### Which pressure gives AlBN2 (P3m1) the density we want?

At which pressure does the density of AlBN2 (P3m1) reach 3.382 g/cm³, to within 0.010 g/cm³? Calculations with PBEsol in Quantum ESPRESSO can answer that. The search is confined to 0, 4, 8 and 16 GPa, as these are the only settings at which runs can be made.

To begin with, a calculation at 0 GPa yields 3.324 g/cm³. It is well established that pressure raises the density. Given that the current value is too low, 8 GPa is the natural next choice, and it yields 3.426 g/cm³. By a linear estimate from the last two runs, the target lies near 4.5 GPa. The run at 4 GPa, the nearest setting available, gives 3.376 g/cm³. That meets the target within the tolerance, so no further runs are needed.